Finding the strain along [110] under uniaxial stress that gives Al5Ni3Cu2 (P4/mmm) a chosen density

At which strain along [110] under uniaxial stress does the density of Al5Ni3Cu2 (P4/mmm) come to 5.80 g/cm³, within 0.01 g/cm³? Calculations with PET-OMat-S in UPET answer this. Runs are available only at the following settings: -3, -1.5, 0, +1.5 and +3 %.

A first run at 0 % yields 5.84 g/cm³.

At this point the value is too high. We know that stretching a crystal usually lowers its density. Following that, the next choice is +1.5 %, and the result is 5.80 g/cm³. This is close enough to 5.80 g/cm³, so no further runs are needed.